# Finding the strain along [001] under uniaxial stress that gives C (diamond) a chosen volume per atom

Calculations in UPET 0.3.1 with PET-OMAD-S are used here. They should find the strain along [001] under uniaxial stress at which C (diamond) reaches a volume per atom of 5.648 Å³, within 0.005 Å³. For this search, the available settings are -0.8, 0, +0.8 and +1.6 %. Values in between cannot be calculated.

The search begins at 0 %, with a result of 5.613 Å³. We know that stretching a crystal usually gives it more volume. The current value is too low. This points to +0.8 % as the next setting. The result is 5.647 Å³. Close enough. The target of 5.648 Å³ is reached, and the search ends after two runs.